### ZnCd2Te3 (I-4m2): finding the strain along [001] under uniaxial stress that gives a target volume per atom

To find the strain along [001] under uniaxial stress at which ZnCd2Te3 (I-4m2) has a volume per atom of 31.721 Å³, within 0.010 Å³, a series of bond-order calculations was run in LAMMPS 22 Jul 2025. Only the settings -3, -2, -1 and 0 % were available for the runs.

Starting from −1 %, the first result is 31.638 Å³.

At this point the result is too low. It is known that stretching a crystal usually gives it more volume. This points the search toward 0 %, where the value is 31.722 Å³.

Since this falls within the tolerance, the search is finished.

Interpolation between the calculated runs gives about −0.01 % as the setting for exactly 31.721 Å³.